At which share of As replaced by P does the volume per atom of AlInAs2 (P-4m2) come to 23.5 Å³, within 0.1 Å³? This is found out here by a series of calculations with r2SCAN+D3(BJ)-ATM, carried out in the unnamed code. Runs are restricted to a fixed set of settings, namely 0, 25, 50, 75 and 100 %.

To begin with, a calculation is made at 0 %. It gives 25.2 Å³. The search was started at an extreme setting, and the result came out too high. Only one direction is left open. With 50 %, the next run yields 23.9 Å³.

If a straight line is drawn through the last two results, the target is reached at about 65 %. The run is made at the nearest available setting, 75 %, and gives 23.3 Å³. Settings 50 % and 75 % are neighbours, and their results enclose the target, 23.5 Å³. Neither of them is close enough, so the search ends without a match. The best result, 23.3 Å³, is given by 75 %. By linear interpolation, the target would be reached at about 67 %.